Which of 17 films that contain hafnium has a minimum direct gap of 1.9 eV, within 0.2 eV? We calculate the minimum direct gap one candidate at a time with r2SCAN in VASP.

For each candidate, the mean nearest-neighbour distance is already known from earlier calculations:

| candidate | crystal structure | film | mean nearest-neighbour distance (Å) |
|---|---|---|---|
| HfGeO4(100) | Cmmm | 9.7 Å | 1.90 |
| MgHf2O5(001) | Cmcm | 10.4 Å | 1.95 |
| Zr2HfS6(11-20) | P-3m1 | 9.4 Å | 2.49 |
| HfSiO4(100) | P-42_1m | 9.0 Å | 1.73 |
| HfNiSn(110) | half-Heusler | 4.3 Å | 2.46 |
| HfSiC2(11-20) | P3m1 | 8.4 Å | 1.91 |
| HfMoN2O2(001) | C2/m | 13.0 Å | 1.88 |
| K4HfCS6(010) | Imm2 | 17.0 Å | 2.38 |
| ZrHfTi2O8(010) | Imm2 | 10.1 Å | 1.92 |
| Zr2HfTiO8(010) | Cmmm | 10.3 Å | 1.99 |
| HfSnS4(110) | Imma | 10.4 Å | 2.45 |
| ZrHfSe4(010) | P2_1/m | 7.9 Å | 2.55 |
| ZrHfS4(100) | I-4m2 | 7.6 Å | 2.44 |
| Sr2HfSnO6(100) | I4/m | 11.4 Å | 2.12 |
| HfTiO4(001) | C2/m | 12.9 Å | 1.90 |
| Hf2N2O(101) | I4/mmm | 11.2 Å | 2.00 |
| HfWO4(100) | P4/nmm | 3.5 Å | 1.98 |

In earlier results for films that contain hafnium, candidates with a larger mean nearest-neighbour distance were mostly those with a smaller minimum direct gap. This informs which one we try next. We start with ZrHfSe4(010), which gives 1.1 eV. Since the value falls short, we try K4HfCS6(010), whose mean nearest-neighbour distance is smaller at 2.38 Å. It gives 2.0 eV. With this result the crystal meets the target of 1.9 eV, and we stop after two runs.